The pressure at which the lattice parameter c of RbMnCuN2 (P-4m2) reaches 6.2045 Å, within 0.0090 Å, was determined by calculations with PET-OMat-S in UPET. No runs can be made at settings other than 0, 1.5, 3, 4.5 and 6 GPa.

At 0 GPa, the first run gave 6.3593 Å. It is known that pressure usually shortens the lattice parameters. With the current value too high, the search was therefore moved to 3 GPa, where 6.2507 Å was found.

From a straight line through the last two runs, the target is expected at about 4.3 GPa. The closest available setting is 4.5 GPa, and it gave 6.2094 Å. This agrees with the target of 6.2045 Å within the tolerance. In total, three runs were made.